Strain along [001] under uniaxial stress required for a given band gap of ZrHfO4 (P-4m2)

Calculations with HSE06@PBE, carried out in GPAW 26.7.0, are used to find the strain along [001] under uniaxial stress that brings the band gap of ZrHfO4 (P-4m2) to 6.34 eV, within 0.01 eV. Structural relaxation preceded these calculations and was done with PBEsol. The data cover the settings 0, +1.2, +2.4 and +3.6 % and no others.

At 0 %, the starting point, the result is 6.29 eV. Too low a value at the very first setting, which lies at one end of the range, leaves settings on one side only. Of these, +2.4 % is tried next and gives 6.38 eV.

The last two runs, joined by a straight line, point to roughly +1.3 %. +1.2 % is the closest setting available and yields 6.35 eV. With that, the result lies within the tolerance, and the search stops after three runs.

The table below gives every run in the sequence in which it was performed.

```
strain (%)  band gap (eV)
0                    6.29
2.4                  6.38
1.2                  6.35
```